In this protocol the pressure is varied until the transverse speed of sound of MoC (WC type), calculated with PBEsol in VASP 6.6.1, matches 5.430 km/s within 0.005 km/s. Only the settings 0, 2.5, 5 and 10 GPa are admissible in the runs, which means that the search proceeds over these values alone.

We begin at 5 GPa, where the calculation yields 5.453 km/s. Because the value is too high and the direction of the change is not yet known, a second calculation is carried out at 10 GPa, giving 5.496 km/s. The linear estimate from the last two runs places the target at roughly 2.3 GPa, so the next run is made at 2.5 GPa, the nearest setting available. It gives 5.429 km/s. The target of 5.430 km/s is thus met within the tolerance, which concludes the search.